For HfTiPb2O6 (Fm-3m), runs with SevenNet-0 in SevenNet search for the strain along [110] under uniaxial stress that brings the transverse strain to 0.917 %, within 0.080 %. Sampling is restricted to -2.4, -1.2, +1.2 and +2.4 %, with nothing in between.

Starting at −1.2 % yields 0.438 %.

So far the result is too low. Because a crystal that is stretched in one direction usually shrinks across it, the search turns to −2.4 %. The run there gives 0.873 %. This falls within the tolerance, so the search for 0.917 % ends with two runs.